At which biaxial strain in the (100) plane does the density of TiSi2GeO8 (Immm) reach 4.827 g/cm³, within 0.010 g/cm³? Calculations with rSCAN in VASP 6.6.1 answer this. Only the settings -2, -1, 0, +1 and +2 % are available for runs.

A first run at -1 % gives 4.853 g/cm³. The value so far is too high. It is known that stretching a crystal usually lowers its density. The next run therefore used 0 % and gave 4.782 g/cm³. Between the neighbouring settings -1 % and 0 %, the result passes the target of 4.827 g/cm³. Neither result is within the tolerance. The closest value is 4.853 g/cm³, from -1 %. A straight line between the two points meets the target at about -0.6 %.